Which pressure puts the lattice parameter b of Pd2Pt2Si3Ge (Pm) at 3.4642 Å, within 0.0050 Å? Calculations with PBEsol in SIESTA settle it. Runs are only available at 0, 5, 10, 15 and 20 GPa.

At 0 GPa the result is 3.5538 Å. Pressure usually shortens the lattice parameters. With the current value too high, that points to 5 GPa, and the run there gives 3.5233 Å.

The last two runs, joined by a straight line, put the target near 14.7 GPa. The closest available, 15 GPa, gives 3.4677 Å. That is close enough, so the search stops after three runs.